Exercise: tuning the mean nearest-neighbour distance of CdZnS2 (R3m) through the thickness of a film with (11-20) faces

The task is to find the thickness of a film with (11-20) faces that brings the mean nearest-neighbour distance of CdZnS2 (R3m) to 2.331 Å, within 0.001 Å. Each run is a calculation with PET-MAD-S 1.6+D3(BJ) in UPET 0.3.1. The calculations are limited to the settings 5.9, 7.9, 9.9 and 11.8 Å.

Start with a run at 5.9 Å. This gives 2.327 Å. A first result below the target at the outermost setting leaves only one direction open. The search therefore turns to 9.9 Å and finds 2.342 Å. The target lies between the results at 5.9 Å and 9.9 Å. So we try 7.9 Å, which lies between them. It gives 2.331 Å. That completes the search. The answer is 7.9 Å, with a value of 2.331 Å, after three runs.

All runs from this exercise are collected in the following table. The order is the order of calculation.

```
thickness (Å),mean nearest-neighbour distance (Å)
5.9,2.327
9.9,2.342
7.9,2.331
```